## Target volume per atom for Li4IrRuO6 (C2): search over the biaxial strain in the (010) plane

At which biaxial strain in the (010) plane does the volume per atom of Li4IrRuO6 (C2) reach 8.878 Å³, within 0.010 Å³? We answer this with PET-OMat-S+D3(BJ) calculations in UPET 0.3.1. Runs are possible only at 0, +0.8, +1.6 and +2.4 %.

At +1.6 %, the first run gives 8.960 Å³.

The value so far is too high. Since stretching a crystal usually gives it more volume, the next setting is +0.8 %. It gives 8.879 Å³.

The target is met within the tolerance, and the search is complete.